Calculations with revPBE in GPAW 26.7.0 were run on one candidate at a time to find which of 9 crystals that contain arsenic had a minimum direct gap of 1.000 eV, within 0.040 eV. These calculations started from structures that had already been relaxed with PBE. For each candidate, the mean atomic mass was known beforehand:

| candidate | mean atomic mass (u) |
|---|---|
| Al4SbAs2P (P-42m) | 51 |
| Ga4As3P (Pmm2) | 67 |
| B4SbAs2P (P-42m) | 43 |
| LiBeAs (P4/nmm) | 30 |
| Ga3As2P (Imm2) | 65 |
| Al4As3P (Pmm2) | 45 |
| Al4Sb3As (P-4m2) | 69 |
| Co2SbAsS2 (P2_1) | 63 |
| CaZn2As2 (P-3m1) | 64 |

In earlier results for crystals that contain arsenic, a smaller minimum direct gap was mostly found where the mean atomic mass was higher. This trend guided the search.

1. The search began with Ga3As2P, whose minimum direct gap came out as 0.713 eV.
2. To bring the value up toward the target, Al4SbAs2P was taken next for its lower mean atomic mass of 51 u. The result was 0.682 eV.
3. Contrary to the rule of thumb, Al4SbAs2P moved the result away from the target. This showed that mean atomic mass alone did not decide the outcome, and the search went on. Being too low, the value called for a crystal with a lower mean atomic mass. B4SbAs2P, at 43 u, was chosen and gave 0.999 eV.

This crystal was accepted as the one sought, which ended the search.